The aim is to find the share of In replaced by Ga at which In2AsP (Cm) has a density of 5.195 g/cm³, to within 0.020 g/cm³. I use SCAN in VASP. The settings I can compute are limited to 0, 16.7, 66.7, 83.3 and 100 %.

Run one, at 83.3 %: 4.848 g/cm³. The value is below the target. To find the direction, I run a second point at 100 %, which gives 4.753 g/cm³. A straight line through the last two runs reaches the target at about 22 %. The nearest available setting is 16.7 %, which gives 5.135 g/cm³. The linear estimate from the last two runs is about 4 %. I run the closest setting, 0 %, and get 5.187 g/cm³. The value is close enough to 5.195 g/cm³, so I end the search after four runs.